Candidates from a set of 12 crystals of space group R-3m are calculated in turn, with PBEsol in VASP, until one has a bulk modulus within 6.0 GPa of 218.8 GPa.

For each candidate, the mean nearest-neighbour distance is already available from previous calculations.

| candidate | mean nearest-neighbour distance (Å) |
|---|---|
| MnPt | 2.67 |
| CsYSe2 | 3.04 |
| LaTlS2 | 2.96 |
| CdPb3Se4 | 2.97 |
| RbBiS2 | 2.95 |
| CdPbS2 | 2.78 |
| CdPb3S4 | 2.86 |
| Sc2TiB6 | 1.99 |
| CdPb3Te4 | 3.14 |
| NaSbSe2 | 2.90 |
| BaZnC2O6 | 1.53 |
| CsBiS2 | 2.99 |

In earlier results for crystals of space group R-3m, the mean nearest-neighbour distance and the bulk modulus mostly move in opposite directions: a larger mean nearest-neighbour distance comes with a lower bulk modulus. The search uses this.

The search starts with RbBiS2, which gives 41.7 GPa. The result falls short of the target. The next candidate should have a smaller mean nearest-neighbour distance, and Sc2TiB6, at 1.99 Å, is chosen. It yields 219.5 GPa. The search is complete. This crystal is the one that was looked for.